We seek the biaxial strain in the (001) plane that brings the mean nearest-neighbour distance of KNbSO2 (P4mm) to 2.215 Å. The tolerance is 0.002 Å. Calculations use PBE in SIESTA 5.4.2. Calculations are available only at 0, +1.5, +3 and +4.5 %.

The first run, at 0 %, gives 2.203 Å.

So far the value is too low. The next setting is +1.5 %, chosen because stretching a crystal usually moves its atoms apart. It gives 2.214 Å. The tolerance is met, and the search ends here.